# Finding a match in maximum zone-centre phonon frequency without LO shift among crystals of four elements

Here's a search through 12 crystals of four elements for a maximum zone-centre phonon frequency without LO shift of 250.07 cm⁻¹ (tolerance 30.00 cm⁻¹). Each maximum zone-centre phonon frequency without LO shift is a PBEsol calculation in VASP 6.6.1, done one candidate at a time.

These are the volume per atom values from earlier calculations, one per candidate:

\begin{tabular}{lr}
\hline
candidate & volume per atom (Å³) \\
\hline
Al2Ga2InAs5 (R3m) & 23.861 \\
KAs4BrO6 (P6/mmm) & 18.020 \\
Ba2TiSnO6 (P4/mmm) & 13.420 \\
KNaTa2S6 (P4/mmm) & 22.064 \\
KPb2PCl2 (P-6m2) & 28.147 \\
HfNbMo2N4 (P3m1) & 10.342 \\
GaSnPbH (P3m1) & 20.473 \\
BaSrW2O8 (I-4) & 15.607 \\
ZrTiPb2O6 (Imm2) & 13.321 \\
CdHg2SeS2 (Cmc2\_1) & 26.400 \\
LiMg2AlSe4 (I-42m) & 24.601 \\
Mg2ZrTiO6 (P4mm) & 13.126 \\
\hline
\end{tabular}

Among crystals of four elements, the earlier data show volume per atom and maximum zone-centre phonon frequency without LO shift mostly moving in opposite directions: a larger volume per atom usually means a lower maximum zone-centre phonon frequency without LO shift. The choice of candidates follows that.

The first calculation is for CdHg2SeS2. It gives 281.02 cm⁻¹. Too high. Moving to a larger volume per atom, the next candidate is KPb2PCl2 (28.147 Å³), which gives 235.30 cm⁻¹. This one meets the target of 250.07 cm⁻¹, so the search ends here after two runs.